At which share of Si replaced by Ga does PtSi (Pnma) reach a lattice parameter c of 6.02 Å, within 0.01 Å? This is determined by calculations with PET-MAD-S 1.6 in UPET. Runs exist for 0, 6.25, 12.5 and 25 % only. Other settings are not covered.

A first calculation at 25 % gives 6.08 Å. 6.25 % is run second. The first run used an extreme setting and gave too high a value, which leaves only settings on one side. The value for 6.25 % is 5.98 Å.

Fitting a straight line to the last two results puts the target near 13.7 %. The run at 12.5 %, the closest available setting, gives 6.01 Å. The result matches 6.02 Å within the tolerance. The search ends after three runs.

The following table lists every run described above, in order of execution.

```
share replaced (%)  c (Å)
25                   6.08
6.25                 5.98
12.5                 6.01
```